This search looks for the pressure giving La2LuYO6 (P3m1) a mean nearest-neighbour distance of 2.3120 Å, with a tolerance of 0.0010 Å. Each run is a MACE-MPA-0 calculation in MACE. Runs can only be done at 0, 1.5, 3 and 6 GPa. Nothing in between is available.

The first run, at 0 GPa, gives 2.3409 Å. Because pressure usually brings the atoms closer together, and the current value is too high, 1.5 GPa is the setting to try next. It gives 2.3334 Å. By a linear estimate the target sits at about 5.8 GPa, so the next run is at the nearest available setting, 6 GPa. Result: 2.3125 Å. That is near enough to 2.3120 Å. Search finished after three runs.